Runs with PBEsol in VASP 6.6.1 determine at which biaxial strain in the (110) plane the net spin moment per atom of TaFePb2O6 (P4/mmm) comes to 0.26 μB, within 0.01 μB. The available settings are limited to -3.6, -2.4, -1.2 and 0 %.

The first run, at 0 %, gives 0.38 μB. Because the first run, at the end of the range, already came out too high, the search moves to the remaining side and continues with -1.2 %: 0.34 μB.

By a straight line through the last two runs, the target lies near -3.6 %. At -3.6 %, the nearest available setting, the result is 0.26 μB. This is within the tolerance. The search is complete after three runs.